At which biaxial strain in the (001) plane does the minimum direct gap of SnF4 (I4/mmm) reach 4.17 eV, within 0.01 eV? This is answered by calculations with SCAN in GPAW. All calculations start from structures that were relaxed earlier with r2SCAN+D3(BJ). Within this protocol, a run can be made at each of -1.6, -0.8, 0, +0.8 and +1.6 %, and at no setting outside this list.

At -0.8 %, the starting point, the calculation gives 4.25 eV. A second run at 0 % is needed, as the value is too high and one point alone cannot show which way to go. It yields 4.22 eV. The last two runs, joined by a straight line, point to roughly +1.33 %. The closest setting that can be used is +1.6 %, and it yields 4.17 eV. The deviation from the target is now within the tolerance. The search therefore ends after three runs.